## Finding the share of Ga replaced by Al that gives GaSb (zinc blende) the wanted density

To find out at which share of Ga replaced by Al the density of GaSb (zinc blende) equals 4.574 g/cm³ within 0.070 g/cm³, a series of PET-OMAD-S runs was made in UPET. We only have calculations at 0, 25, 50, 75 and 100 %, so those are the settings to choose from.

We start at 50 %, which gives 4.899 g/cm³.

This is too high. A single run can't tell us which way to move, so the next run is at 0 %, giving 5.576 g/cm³.

A linear estimate from the last two runs points to about 74 %. We use 75 %, the closest setting available, and get 4.565 g/cm³.

That result is within the tolerance, which ends the search.

Below is every run from this entry, sorted by when it was made.

| share replaced (%) | density (g/cm³) |
|---|---|
| 50 | 4.899 |
| 0 | 5.576 |
| 75 | 4.565 |